The question is at which pressure the mean nearest-neighbour distance of Ba2ZrSnO6 (P4/mmm) comes to 2.248 Å, within 0.003 Å. It was answered by calculations with CHGNet 0.3.0 using the chgnet package. No settings other than 0, 3, 6 and 12 GPa can be used in the calculations.

The calculation at 0 GPa, the first of the series, gave 2.280 Å.

The result up to this point was too high. This, together with the fact that pressure usually brings the atoms closer together, led to 6 GPa being calculated next, and 2.249 Å was obtained.

With this, the target was reached to within the tolerance after two runs in total.